Goal: a band gap of 1.106 eV ± 0.200 eV among 11 crystals that contain scandium. Candidates are calculated one by one (LAK, VASP). Before these calculations, the structures were relaxed using PBEsol. Already available for all candidates is the mean atomic mass:

```
candidate          mean atomic mass (u)
ScBO3 (R-3c)                      20.75
Sc2Al3In3O12 (R3)                 35.37
CaMg4Sc (P-6m2)                   30.38
ScIrSi3 (I4mm)                    64.29
LaScCdO4 (I4mm)                   51.47
Y2ScAlO6 (P-6m2)                  34.57
ScZn2Te3F (P-6m2)                 82.50
Y2Sc2GaN5 (Cm)                    40.75
ScInN2 (I4_1/amd)                 46.95
ScAlO3 (R3c)                      23.99
Sc3Al2N5 (R-3m)                   25.89
```

Among crystals that contain scandium, a higher mean atomic mass has mostly gone with a smaller band gap in earlier results, and the choice follows this.

Start with ScZn2Te3F: 0.213 eV. Too low, hence LaScCdO4, with mean atomic mass 51.47 u, which is lower. It gives 1.230 eV. This crystal is therefore the answer, found after two runs.